# Finding the biaxial strain in the (0001) plane that gives RbYS2 (R-3m) a wanted band gap

Using PBE in CP2K, the band gap of RbYS2 (R-3m) is calculated at several values of the biaxial strain in the (0001) plane until it comes to 2.225 eV, within 0.010 eV. These values rest on structures relaxed earlier with PBEsol. The calculations are limited to -3, -2, -1 and 0 %, and no other settings are possible.

At 0 % the result is 2.265 eV.

First run: extreme setting, value too high. Only the settings on one side remain, so -1 % comes next. Result: 2.192 eV. Result: no setting found. Between -1 % and 0 % there is no further setting to try, and the target 2.225 eV lies between their results without either being within the tolerance. Closest: -1 %, 2.192 eV. Estimated crossing by a straight line: about -0.5 %.